# Matching a desired effective electron mass within crystals of space group R3m

Using SIESTA at the PBE level, we calculate the effective electron mass of 8 crystals of space group R3m one at a time until a value of 1.142 mₑ, within 0.007 mₑ, is found. Structural relaxation was carried out beforehand at the PBEsol level. The candidates are listed below together with their minimum direct gap, as obtained in earlier calculations.

| candidate | minimum direct gap (eV) |
|---|---|
| Zn2In2CdO6 | 0.335 |
| AlGa4Sb5 | 0.303 |
| HfTiPb2O6 | 2.741 |
| Zn3Al2O6 | 1.856 |
| Zn3Ga2O6 | 1.178 |
| Zn3In2O6 | 0.768 |
| Be3HgSe2S2 | 0.563 |
| Zn3Cd2SeS4 | 1.584 |

Previous results for crystals of space group R3m reveal a positive correlation: those with a larger minimum direct gap mostly exhibit a larger effective electron mass. This informs the order of evaluation.

For the first candidate, Zn3Al2O6, the calculated effective electron mass is 0.298 mₑ.

The result is below the target, so HfTiPb2O6, with a larger minimum direct gap of 2.741 eV, is calculated next and gives 1.139 mₑ.

Agreement with 1.142 mₑ is achieved within the tolerance, identifying this crystal as the one sought.